Worked solution: matching the band gap of GaN (wurtzite) by choice of biaxial strain in the (11-20) plane

The task is to find the biaxial strain in the (11-20) plane that brings the band gap of GaN (wurtzite) to 1.10 eV within 0.03 eV. I use PBE+D3(BJ) in CP2K 2026.2 for each run. Runs are only possible at 0, +1.2, +2.4 and +3.6 %.

A first run at 0 % yields 1.75 eV. Starting from the extreme setting gave a value that is too high, so I move inward to +1.2 %. The result is 1.54 eV. The straight line through the last two runs crosses the target at about +3.7 %. I therefore calculate at +3.6 %, the nearest setting, which yields 1.11 eV. This is within the tolerance, so the search ends here after three runs.